Finding the share of Pb replaced by Sn at which LaPb3 (Cu3Au type) reaches a target volume per atom

At which share of Pb replaced by Sn does the volume per atom of LaPb3 (Cu3Au type) reach 26.439 Å³, within 0.100 Å³? Runs with PBEsol in VASP answer this. Only the settings 0, 33.3, 66.7 and 100 % are available for calculation, and no values in between can be run.

At 66.7 %, the first calculation gives 27.383 Å³. That is too high, and one run does not show which way to go, so a second run follows at 33.3 %. It gives 28.250 Å³. Since the last step went the wrong way, the next run is at 100 %, on the opposite side. It gives 26.480 Å³. That result is within the tolerance, and the search stops after three runs.

The following table gathers these runs in the order in which they were made.

| share replaced (%) | volume per atom (Å³) |
|---|---|
| 66.7 | 27.383 |
| 33.3 | 28.250 |
| 100 | 26.480 |